Adjusting biaxial strain in the (001) plane to reach a chosen volume per atom in Ti2MnFe (P4/mmm)

For Ti2MnFe (P4/mmm), I searched for the biaxial strain in the (001) plane that brings the volume per atom to 13.24 Å³ ± 0.02 Å³. All runs used PBE in the unnamed code. The available settings are limited to 0, +0.75, +1.5 and +2.25 %, and I have no runs at any other value.

Starting point: 0 %, result 13.09 Å³.

The value so far is too low. Since stretching a crystal usually gives it more volume, I moved to +0.75 %, which gave 13.23 Å³.

At +0.75 % I obtained 13.23 Å³, which meets the target. In total I needed two runs.